# Screening crystals that contain aluminium for a given minimum direct gap

The aim of this search is a minimum direct gap of 1.0 eV within 0.1 eV among 15 crystals that contain aluminium. The minimum direct gap of each candidate was calculated individually with HSE06 in VASP 6.6.1. The crystal structures had been relaxed with r2SCAN before these calculations. The table below gives the known mean atomic mass for every candidate.

```
candidate	structure	mean atomic mass (u)
LaSc6AlN8	C2/m	34
Al2InP3	P3m1	44
Sc3Al3Ga2P8	Cmm2	38
GaAlP2	P3m1	40
ScAlO3	cubic perovskite	24
LiAlS2	P6_3/mmc	25
AlGa3Sb4	P-43m	90
Al5Sb3As2	Imm2	65
InAlSb2	Pmn2_1	96
SrAl2P2	P6_3/mmc	41
LuAl2CNO	R-3m	45
LaMgAlO4	Aem2	36
Al2In2AsP3	R3m	56
ScAlO3	R3c	24
ScAl5N6	P3m1	22
```

Among crystals that contain aluminium, a higher mean atomic mass has mostly gone with a smaller minimum direct gap in earlier results, and I chose candidates accordingly. The minimum direct gap of Al2In2AsP3, the first candidate, is 1.7 eV. Because this is too high, I picked AlGa3Sb4 next, with a higher mean atomic mass (90 u). The calculation yields 1.0 eV. That is within the tolerance of the target, and I stopped the search at this crystal.